## Finding a crystal with a given work function among films that contain oxygen

The aim was to find, among 10 films that contain oxygen, a crystal with a work function of 4.915 eV within 0.070 eV. Calculations used LDA in GPAW, one candidate after another.

The candidates and their mean nearest-neighbour distance, taken from earlier calculations, are given below.

| candidate | crystal structure | film | mean nearest-neighbour distance (Å) |
|---|---|---|---|
| TiNbO4(100) | Cmmm | 6.6 Å | 1.872 |
| VO2(100) | P4_2/mnm | 9.1 Å | 1.810 |
| MgCuO2(001) | – | 8 Å, Cu at the surface | 2.081 |
| TaNbW2O8(010) | Cmmm | 3.5 Å | 1.940 |
| V2Mn2O7(010) | C2/m | 12.8 Å | 1.765 |
| CuO(10-10) | wurtzite | 8.1 Å | 1.853 |
| CuBiSeO(100) | P4/nmm | 5.8 Å | 2.277 |
| V2CO(11-20) | R-3m | 4.4 Å | 1.956 |
| TiO(10-10) | P-62m | 7.1 Å | 1.991 |
| MoO2(001) | P4_2/mnm | 6.7 Å | 1.894 |

We guided the choice by a trend seen in earlier results for films that contain oxygen. Those with a larger mean nearest-neighbour distance mostly show a smaller work function.

V2CO(11-20) was calculated first. It gives 4.311 eV. The result falls short of the target. TiNbO4(100), with its smaller mean nearest-neighbour distance of 1.872 Å, gives 4.874 eV. The result is within the tolerance, so the search ends with this crystal after two runs.